**Finding the biaxial strain in the (001) plane that gives Ti2N (rutile) a chosen density**

This section looks for the biaxial strain in the (001) plane at which the density of Ti2N (rutile) comes to 4.99 g/cm³ (to within 0.02 g/cm³). The calculations use PBEsol in the unnamed plane-wave code. Only the settings 0, +1.2, +2.4 and +3.6 % are available for calculation.

The search starts at 0 %. The result there is 5.05 g/cm³. So far the result is too high. Given that stretching a crystal usually lowers its density, the setting on the side indicated is +2.4 %, and it yields 4.87 g/cm³. Drawing a straight line through the last two results, we expect the target at about +0.8 %. The nearest setting we can use is +1.2 %. It gives 4.96 g/cm³. The search ends without a setting that fits. Between 0 % and +1.2 %, which sit next to each other among the available settings, the results bracket 4.99 g/cm³ but both miss the tolerance. The nearer one is +1.2 %, giving 4.96 g/cm³, and a straight-line estimate places the target at about +0.8 %.